Picking a crystal by density from crystals that contain tantalum

I look among 9 crystals that contain tantalum for one with a density of 8.652 g/cm³, to within 0.200 g/cm³. Each candidate is calculated in turn with TPSS in VASP 6.6.1.

The mean atomic mass is already known for every candidate:

\begin{tabular}{lrr}
\hline
candidate & structure & mean atomic mass (u) \\
\hline
LaTaCd2N4 & I-4m2 & 75 \\
TaMoN & P4/nmm & 97 \\
TiTa & P4/mmm & 114 \\
TaGa3 & I4/mmm & 98 \\
TaCu3S4 & P-43m & 62 \\
TaRu3Si2 & P4/mmm & 90 \\
TaN & P-62m & 97 \\
TaNi3 & I4/mmm & 89 \\
Ba2TaBiO6 & P4/mmm & 76 \\
\hline
\end{tabular}

Among crystals that contain tantalum, a higher mean atomic mass has mostly gone with a higher density in earlier results, so I let the mean atomic mass guide my choice. I begin with TaNi3 and get 12.297 g/cm³. The result is too high. Next is LaTaCd2N4, with a mean atomic mass of 75 u, which is lower. It gives 8.687 g/cm³. This is the crystal I was looking for, and the search ends after two runs.